The question considered here is which biaxial strain in the (0001) plane gives Zn2Cd2Te3Se (R3m) a mean nearest-neighbour distance of 2.588 Å, to within 0.001 Å. It is answered with Stillinger-Weber calculations carried out in LAMMPS 22 Jul 2025. The set of settings at which calculations were possible is limited to -3.6, -2.4, -1.2 and 0 %.

Calculated at 0 %, the value is 2.615 Å.

At this stage the result is too high. It is known that stretching a crystal usually moves its atoms apart, and the search therefore moves to -1.2 %. This setting gives 2.607 Å.

A straight line through the last two results reaches the target at about -4.1 %. The nearest available setting is -3.6 %, which gives 2.588 Å.

With this result inside the tolerance, the search is complete after three runs.

The complete sequence of runs is given in the table that follows, beginning with the earliest.

| strain (%) | mean nearest-neighbour distance (Å) |
|---|---|
| 0 | 2.615 |
| -1.2 | 2.607 |
| -3.6 | 2.588 |